Candidates from a set of 12 films that contain molybdenum are calculated in turn, with PBEsol in VASP, until one has a net spin moment per atom within 0.020 μB of 0.305 μB. Values of the density of states near the Fermi level from earlier calculations are given below for all candidates.

| candidate | crystal structure | film | DOS within 0.2 eV of the Fermi level (states/eV per atom) |
|---|---|---|---|
| Co3Mo(0001) | P6_3/mmc | 4.0 Å | 1.280 |
| Ni3Mo2Si4(111) | – | 9 Å, Mo at the surface | 0.634 |
| Li2VMoO4(010) | C2/m | 4.1 Å | 0.220 |
| Fe3Mo(0001) | P6_3/mmc | 4.0 Å | 1.506 |
| Fe2MoB4(001) | Immm | 12.5 Å | 0.509 |
| CrMo2Sn6(0001) | – | 7 Å, Mo at the surface | 0.848 |
| MgFeCuMo(110) | P4mm | 3.7 Å | 0.655 |
| VFeMoB4(001) | – | 12 Å, V at the surface | 0.671 |
| Nb2Mo3Si10(100) | – | 8 Å, Nb at the surface | 0.570 |
| MoO2(001) | P4_2/mnm | 6.3 Å | 0.322 |
| FeMo2(11-20) | CdI2 type | 4.3 Å | 1.298 |
| FeCoMoB4(001) | – | 12 Å, Co at the surface | 0.566 |

Among films that contain molybdenum, a higher density of states near the Fermi level has mostly gone with a larger net spin moment per atom in earlier results. The choice of candidates follows this.

The calculation for FeMo2(11-20), the first candidate, yields 0.715 μB. A value above the target calls for a lower density of states near the Fermi level. The choice is MgFeCuMo(110), whose density of states near the Fermi level is 0.655 states/eV per atom, and its result is 0.657 μB. To bring the value down, a candidate with a lower density of states near the Fermi level is taken: Li2VMoO4(010), at 0.220 states/eV per atom. The result is 0.076 μB. By a linear estimate from the last two results, the target corresponds to a density of states near the Fermi level near 0.391 states/eV per atom. MoO2(001), with 0.322 states/eV per atom, is the closest remaining candidate and gives 0.000 μB. The value for MoO2(001) went against the rule of thumb, away from the target. This shows that the density of states near the Fermi level does not account for everything. The search carries on. Since the value is too low, the search moves to a higher density of states near the Fermi level. Ni3Mo2Si4(111), with 0.634 states/eV per atom, gives 0.462 μB. Joining the last two results by a straight line gives a density of states near the Fermi level of about 0.528 states/eV per atom for the target. Fe2MoB4(001), whose density of states near the Fermi level is 0.509 states/eV per atom, is the nearest remaining choice and gives 0.316 μB. This is the crystal sought. The search ends after six runs.